At which pressure does the lattice parameter b of Sr2ZrHfO6 (Pmm2) come to 8.172 Å, within 0.009 Å? We run PET-OMat-S calculations in UPET to find out. We restrict the search to 0, 3, 6, 9 and 12 GPa, since the setup allows runs at these settings only.

We start at 12 GPa and get 8.130 Å. The current value is too low, and pressure usually shortens the lattice parameters. The next run therefore uses 6 GPa and returns 8.210 Å. A straight line through the last two runs reaches the target at about 8.9 GPa. The nearest available setting is 9 GPa, and it gives 8.169 Å. That meets the tolerance, and the search for 8.172 Å ends here.